## Finding the biaxial strain in the (100) plane that gives Co5Ru (Amm2) a set net spin moment per atom

Using PBEsol in GPAW, we searched for the biaxial strain in the (100) plane giving a net spin moment per atom of 1.122 μB for Co5Ru (Amm2), to within 0.006 μB. The search was limited to the settings for which runs were possible, namely -3, -1.5, 0, +1.5 and +3 %.

At −3 %, the first result was 1.055 μB. With the first run at one end of the range and its value too low, the remaining settings all lay on one side. We ran 0 % next and obtained 1.125 μB. This was within the tolerance, and the search ended after two runs.